The aim here is to find the biaxial strain in the (001) plane at which the strain normal to the plane of Ge2SnSe3 (Cm) reaches -2.3 %, within 0.3 %. This is done with calculations using SevenNet-0 in SevenNet. Calculations can only be carried out at the following settings: -1.6, -0.8, +0.8 and +1.6 %.

The value at -1.6 %, the first setting tried, is 2.8 %. Because a crystal that is stretched in a plane usually gets thinner across it, and the value at this point is too high, it makes sense to move to +0.8 %. This run gave -1.2 %. Drawing a straight line through the last two results puts the target at about +1.46 %. The closest available setting is +1.6 %, and there the value is -2.5 %. Since this lies within the tolerance, no further runs are needed.